For RbC8 (Fddd), the volume per atom should come to 12.038 Å³, within 0.100 Å³. Calculations with SevenNet-0 in SevenNet 0.13.0 determine the pressure needed. Calculations are available only at the following settings: 0, 4, 8 and 16 GPa.

The search begins at 0 GPa, with a result of 13.744 Å³. The value so far is too high. Since pressure lowers the volume per atom, the next run moves to 8 GPa, which gives 12.060 Å³. This lies within the tolerance of the target, so the search ends after two runs.